**Adjustment of share of Bi replaced by As to reach a target lattice parameter c in BaMg2Bi2 (P-3m1)**

The search concerns BaMg2Bi2 (P-3m1) and asks which share of Bi replaced by As brings its lattice parameter c to 7.715 Å, within 0.020 Å. The answer is obtained from LDA calculations in GPAW 26.7.0. Calculations are available only at 0, 25, 50, 75 and 100 %.

At 25 %, the starting point, the calculation gives 7.972 Å. This is above the target. As a single run does not show which direction to take, a second run is made at 50 %. It gives 7.839 Å. On a linear estimate from the last two points, the target would be met at about 73 %. A run at 75 %, the nearest setting available, gives 7.726 Å. With this result inside the tolerance, the search is complete after three runs.

The table below summarises every run described above, in the sequence in which it was performed.

| share replaced (%) | c (Å) |
|---|---|
| 25 | 7.972 |
| 50 | 7.839 |
| 75 | 7.726 |